## Change in volume per atom of La2AlRuO6 (P4/mmm) versus pressure: search for a target value

Runs with PET-OMAD-S in UPET determine at which pressure the change in volume per atom of La2AlRuO6 (P4/mmm) comes to -3.631 %, within 0.300 %. Results can be obtained for 4, 8, 12 and 16 GPa, but not for intermediate or other settings.

Starting at 12 GPa, the result is -5.487 %. This lies below the target. To find the direction, a second run is made at 4 GPa, which gives -1.836 %. By linear estimate from the last two runs, the target lies at about 7.9 GPa. The run at 8 GPa, the nearest setting available, gives -3.595 %. This satisfies the target within tolerance, and the search ends.